We want the share of Bi replaced by Sb at which GaInBiAs (R3m) has a density of 5.765 g/cm³. A deviation of up to 0.040 g/cm³ is acceptable. The calculations use PET-OMat-S in UPET 0.3.1. The calculations are limited to the settings 0, 25, 50, 75 and 100 %.

A first calculation at 75 % yields 5.535 g/cm³.

We are below the target. To find the direction, we make a second run at 50 %. It yields 5.753 g/cm³.

This is within the tolerance. The search ends here.